At what strain along [111] under uniaxial stress does the longitudinal speed of sound of ZnTe (zinc blende) reach 3.77 km/s, within 0.01 km/s? We answer this with PBEsol calculations in Quantum ESPRESSO. We can carry out calculations at 0, +1, +2 and +3 %, and at no other settings.

Starting at 0 %, we obtain 3.83 km/s. Starting from an extreme setting gave a value above the target. That leaves only the settings on one side, and +1 % comes next, at 3.80 km/s. The last two points, joined by a straight line, meet the target at about +2.0 %. We used +2 %, the nearest setting, which gives 3.78 km/s. Close enough to 3.77 km/s, so the search is complete.